### Finding the isotropic strain that gives Si (diamond) the wanted band gap

The question is at which isotropic strain the band gap of Si (diamond) comes to 0.72 eV, within 0.01 eV. It is settled by r2SCAN calculations run in the unnamed plane-wave code. Possible settings: -3, -2.5, -2, -1.5, -1, -0.5 and 0 % only.

Run one is at 0 % and gives 0.78 eV.

Result too high at the extreme setting used first. Only one side is left to try, starting with -1.5 %: 0.69 eV.

By a straight line through the last two points, the target lies at about -1.00 %. The run at -1 %, the closest setting available, gives 0.72 eV.

This is within the tolerance, so the search ends.